The aim here is to find the pressure that gives YbGeP2 (P3m1) a mean nearest-neighbour distance of 2.5035 Å within 0.0010 Å. All calculations were done with PBEsol in VASP 6.6.1. Only 0, 1, 2 and 4 GPa can be used as settings.

The first run, at 0 GPa, gives 2.4857 Å. The value from the first run, taken at an end of the range, was too low. The settings left to try all lie on the same side of it. Of these, 2 GPa is next, with a result of 2.5035 Å. This is within the tolerance of the target, so I stopped the search here.